I search 13 crystals that contain hafnium for an elastic constant C33 of 370.8 GPa ± 20.0 GPa, calculating one candidate after another with PBE in GPAW. For each candidate, the volume per atom is already known from earlier calculations:

```
candidate   structure  volume per atom (Å³)
HfS           WC type                 17.27
HfTl2As2S6        P-3                 26.69
HfMoC            P3m1                 14.24
HfO2         P4_2/nmc                 11.33
HfWTe8           P422                 30.43
HfTiC2         P4/mmm                 11.53
HfTiN2         P4/mmm                 10.85
HfAl           P4/mmm                 18.93
ZrHfC2         P4/mmm                 12.81
HfBe5          P6/mmm                 10.25
ZrHfN2         P4/mmm                 11.90
BaSrHf2O6      P4/mmm                 14.66
HfSiC2            R3m                 13.38
```

Earlier results for crystals that contain hafnium show that those with a larger volume per atom mostly have a lower elastic constant C33. I use this to guide the choice. My first run is for HfTl2As2S6. The elastic constant C33 is 27.7 GPa. Too low. I pick HfMoC, with a smaller volume per atom of 14.24 Å³, and get 385.6 GPa. That puts it within the tolerance of the target, so this is the crystal sought, found after two runs.